The aim is to find, among 13 crystals that contain indium, one with a mean nearest-neighbour distance of 2.441 Å to within 0.030 Å. Candidates are calculated one after another using PBEsol in VASP 6.6.1.

Listed below is the mean atomic mass of each candidate, known before the search.

```
candidate    structure  mean atomic mass (u)
InBi              C2/m                 161.9
YAlInN3           Imm2                  45.5
InHgPt             R3m                 170.2
V4InC3        P6_3/mmc                  44.3
Al3InSbP3         Pmm2                  51.3
Sc3InSi4O14         C2                  26.6
ScZn3InO6          R3m                  41.1
InCuSn2O6         Pmm2                  51.2
AlIn4SbAs3P         P1                  86.4
Ga2In2Sb3P        P3m1                  95.7
InAgAu4          P-6m2                 168.4
ScInO3             R3m                  41.6
InCu2            P-3m1                  80.6
```

Previous results show a trend within crystals that contain indium: a higher mean atomic mass mostly goes with a larger mean nearest-neighbour distance. The search uses this to choose.

Calculation begins with AlIn4SbAs3P, which gives 2.532 Å.

Since the result exceeds the target, the next candidate is InCu2, with a lower mean atomic mass of 80.6 u. Its result is 2.577 Å.

The rule of thumb fails for InCu2, whose result moved away from the target, indicating that the mean atomic mass does not account for everything. More candidates follow. A lower mean atomic mass is needed after this high result, and Al3InSbP3, at 51.3 u, is calculated next, giving 2.444 Å.

In total three runs were needed to find the crystal that was looked for.